### Screening films with (101) faces for a target work function

The question here is which of 16 films with (101) faces has a work function of 3.393 eV, within 0.040 eV, where the work function is calculated with PBEsol in the unnamed plane-wave code one candidate at a time.

We start from the mean nearest-neighbour distance of each candidate, which earlier calculations provide, as shown in the following table.

| candidate | crystal structure | film | mean nearest-neighbour distance (Å) |
|---|---|---|---|
| TlNi2SeS(101) | – | 7 Å, Se at the surface | 2.341 |
| TaSn2(101) | I4/mcm | 10.8 Å | 2.798 |
| BaCr2As2(101) | I4/mmm | 3.8 Å | 2.570 |
| Ni4Mo(101) | I4/m | 8.9 Å | 2.425 |
| Nb4Sn3(101) | I4/mmm | 7.0 Å | 2.742 |
| Th4AgAu(101) | – | 9 Å, Au at the surface | 3.026 |
| Al9Co8CuRu2(101) | – | 11 Å, Cu at the surface | 2.428 |
| Th2Ag(101) | I4/mcm | 9.1 Å | 3.038 |
| Ta2Nb6Ru(101) | – | 9 Å, Ta at the surface | 2.648 |
| Th2Cu(101) | – | 9 Å, Cu at the surface | 2.873 |
| Zr2Ni(101) | I4/mcm | 8.0 Å | 2.587 |
| RbIn2Au4(101) | I4/mcm | 6.0 Å | 2.817 |
| Al3CuRu2(101) | P4/mmm | 11.4 Å | 2.496 |
| BaCo2As2(101) | I4/mmm | 3.7 Å | 2.456 |
| TlNi2TeS(101) | – | 7 Å, Te at the surface | 2.369 |
| MgTi3Pd2(101) | – | 12 Å, Mg at the surface | 2.676 |

Since earlier results for films with (101) faces show that those with a larger mean nearest-neighbour distance mostly have a smaller work function, we let the mean nearest-neighbour distance guide which candidate comes next.

For BaCr2As2(101), the first candidate, the calculation yields 3.895 eV. That is too high, so a crystal with a larger mean nearest-neighbour distance is next: TaSn2(101), whose mean nearest-neighbour distance is 2.798 Å. It gives 4.359 eV. Contrary to the rule of thumb, TaSn2(101) takes us further from the target, which shows that the mean nearest-neighbour distance alone does not decide the outcome. We carry on from here. Because the result is too high, we choose Th4AgAu(101) next, whose mean nearest-neighbour distance of 3.026 Å is larger. Its value is 3.388 eV. This crystal meets the tolerance, and the search closes after three runs.